The workflow varies the pressure for Pb3SeO6 (Cmcm). It stops when the calculated band gap is within 0.030 eV of 2.149 eV. All runs use r2SCAN in VASP. The structures used here come from a prior relaxation with r2SCAN+rVV10. Only the settings 0, 1.5, 3 and 6 GPa are available for runs.

The starting setting is 0 GPa. The calculated value there is 2.438 eV.

With 3 GPa, the second run gives 2.166 eV. It is chosen because the first run, made at the end of the range, gave a value that is too high. Only one side of the range was left to search.

This value lies within the tolerance. The search is complete after two runs.